We sought to identify which of 14 crystals that contain nitrogen has a density of 4.61 g/cm³, to within 0.40 g/cm³, by calculating the density of one candidate at a time with optB88-vdW in CP2K 2026.2. The mean atomic mass of every candidate is known in advance and is given in the following table.

| candidate | structure | mean atomic mass (u) |
|---|---|---|
| NbN | rock salt | 53.5 |
| NbN | WC type | 53.5 |
| HfTaN2 | P-3m1 | 96.9 |
| Ga4AsPN2 | P2_1 | 51.6 |
| SrCaN | P2/m | 47.2 |
| ZrTaN2 | P-3m1 | 75.0 |
| BN | P6_3/mmc | 12.4 |
| SiGe3SnPbN8 | Pm | 48.9 |
| Ta2RuN3 | P-6 | 84.2 |
| HgSiPN | P3m1 | 68.4 |
| AlB7P2N6 | Pm | 15.5 |
| HfNCl | Pmmn | 76.0 |
| P3N5 | Imm2 | 20.4 |
| ScGaN2 | P3m1 | 35.7 |

Among crystals that contain nitrogen, earlier results show that a higher mean atomic mass generally goes with a higher density. This trend guided the choice of candidates.

The first candidate, AlB7P2N6, gave a density of 2.13 g/cm³. Since the value was too low, ScGaN2 was calculated next, its mean atomic mass of 35.7 u being higher. The result was 4.49 g/cm³. As the value lies within the tolerance, this is the crystal sought, found after two runs.